The question here is at which biaxial strain in the (001) plane the minimum direct gap of Al4N3F3 (C2) reaches 3.006 eV, to within 0.010 eV. We answer it with PBE calculations in Quantum ESPRESSO. The available settings are -2, -1, 0, +1 and +2 %. Any answer therefore has to be one of these values.

To start, we try 0 %, which gives 3.074 eV. The value is above the target. With only one point we cannot yet say in which direction to move, so we try -1 % next and get 3.137 eV. From a linear estimate based on the last two runs, about +1.1 % should reach the target. The closest setting available is +1 %, giving 3.007 eV. The value is within the tolerance, which completes the search after three runs.